The task is to determine the share of Pt replaced by Pd that brings the transverse speed of sound of PtSi (Pnma) to 2.59 km/s ± 0.03 km/s, by calculations with PBEsol in the unnamed code. No setting other than 0, 25, 50, 75 and 100 % is available for a run.

Starting at 0 %, the calculation returns 2.46 km/s.

A value too low at the extreme setting leaves settings on one side only. Of these, 50 % comes next. Its result is 2.73 km/s.

The last two runs, joined by a straight line, meet the target near 24 %. Of the available settings, 25 % is closest. It gives 2.59 km/s.

The target was 2.59 km/s. This result is within the tolerance, so no further run is needed.